At which strain along [0001] under uniaxial stress does the transverse strain of ZrTaNb2N4 (P-6m2) reach -0.599 %, within 0.060 %? Calculations with PBEsol in Quantum ESPRESSO answer this. Only the values -3, -1.5, +1.5 and +3 % can be sampled in the calculations.

A first run at +1.5 % yields -0.297 %. The value so far is too high. We know that a crystal that is stretched in one direction usually shrinks across it. The next run therefore used +3 %. It gave -0.576 %. This is within the tolerance of the target. The search ends here.